**The band gap of crystals that contain aluminium and the choice of a crystal**

Here the search runs over 10 crystals that contain aluminium. The aim is a band gap of 1.4 eV, within 0.1 eV, and each candidate is calculated separately with PBEsol in VASP.

The following table lists the known mean atomic mass of every candidate.

```
candidate      structure  mean atomic mass (u)
BaAl2RuO6            R32                 38.84
Al2GaInN4           Pmm2                 36.82
Al4Ir2Ru2Mo         P3m1                 87.83
Al3Ga3WO12            R3                 35.05
AlAgTeS       I2_12_12_1                 73.63
Al3AgAsPTe2   I2_12_12_1                 68.74
Al4GaAs3P2         I-4m2                 46.44
SrZrAl2O6          I-42m                 32.88
Al2Ga2SbAsP2          Pm                 56.51
AlGaSb3As           Imm2                 89.48
```

Earlier results for crystals that contain aluminium show that those with a higher mean atomic mass mostly have a smaller band gap. This guides the choice of the next candidate. We begin with SrZrAl2O6 and obtain 2.8 eV. To bring the value down, we move to a higher mean atomic mass and take Al2Ga2SbAsP2, at 56.51 u. The calculation gives 0.3 eV. Joining the last two results by a straight line, we expect the target at a mean atomic mass of about 46.11 u. Among those left, Al4GaAs3P2 (46.44 u) is nearest and gives 1.4 eV. This crystal is therefore the one we were looking for.